**Setting the change in volume per atom of MgZn3S4 (Pm-3m) through the pressure**

At what pressure does the change in volume per atom of MgZn3S4 (Pm-3m) come to -6.770 %, within 0.300 %? The runs below, done with PBEsol in GPAW, answer this. Keep in mind that we can run it at 2.5, 5, 7.5 and 10 GPa, and at no other setting.

I started at 2.5 GPa, which gave -2.488 %.

Next comes 7.5 GPa, with a result of -6.639 %. The reason for this choice is that the first run, at an end of the available settings, gave a value that was too high, which leaves only one side open.

That meets the target within the tolerance, so there was no need to go further. In all, the search used two runs.